Picking a crystal by its maximum gap near the Fermi level from phosphorus-doped crystals that contain carbon

To find which of 13 phosphorus-doped crystals that contain carbon has a maximum gap near the Fermi level of 0.568 eV, within 0.060 eV, we run PBEsol calculations in VASP on one candidate at a time.

Each candidate's distance to the site's neighbours is known from earlier calculations and is shown below.

```
candidate  crystal structure                                                            defect  mean distance to neighbours (Å)
SnC                   P6_3mc                                         P-doped, cell of 32 atoms                           2.4541
CuSeCN                   R3m                                         P-doped, cell of 32 atoms                           1.7334
SiSnC2                  P3m1                                         P-doped, cell of 32 atoms                           1.9174
CsY2AsC                 P4mm                                         P-doped, cell of 30 atoms                           2.7380
C                   I4_1/amd  P-doped, −1% biaxial strain in the (001) plane, cell of 32 atoms                           1.7001
Al2CS                    R3m                                         P-doped, cell of 28 atoms                           2.3344
TiSi4C5                  R3m                                         P-doped, cell of 40 atoms                           1.8397
SiCO4                 I4_1md                                         P-doped, cell of 24 atoms                           1.6066
TiSiC2                  P3m1                                         P-doped, cell of 48 atoms                           2.2741
NbInC2                P6_3mc                                         P-doped, cell of 32 atoms                           2.4265
CaC2                    C2/c                                         P-doped, cell of 24 atoms                           1.6202
Si2GeC                 I-42d                                         P-doped, cell of 32 atoms                           2.3263
Na2PdC2                P-3m1                                         P-doped, cell of 30 atoms                           1.5938
```

Earlier results show a rule for phosphorus-doped crystals that contain carbon: if the distance to the site's neighbours is larger, the maximum gap near the Fermi level is mostly smaller. The choice follows this rule. The first candidate is P-doped Al2CS, with a maximum gap near the Fermi level of 0.862 eV. To come down, we choose P-doped SnC, whose distance to the site's neighbours is larger, at 2.4541 Å. Its result is 0.535 eV. This crystal meets the target within the tolerance, and the search ends after two runs.